## BaTiO3 (cubic perovskite): the mean nearest-neighbour distance as a function of the shear strain between [001] and [110]

This search looks for the shear strain between [001] and [110] at which the mean nearest-neighbour distance of BaTiO3 (cubic perovskite) equals 2.1498 Å, with a tolerance of 0.0006 Å. The calculations are done with PBEsol in SIESTA. Calculations are available only at 0, +1.5, +3 and +4.5 %.

At +3 %, the starting point, the result is 2.1485 Å. Since the value is too low and one run cannot indicate the direction, 0 % is tried next and gives 2.1544 Å. The target lies between the results at 0 % and +3 %. The next run, at +1.5 %, gives 2.1514 Å. The results for +1.5 % and +3 %, two neighbouring settings, enclose the target of 2.1498 Å, yet neither is within the tolerance. No setting is found. The best available is +3 %, with 2.1485 Å. Linear interpolation between the two suggests about +2.3 %.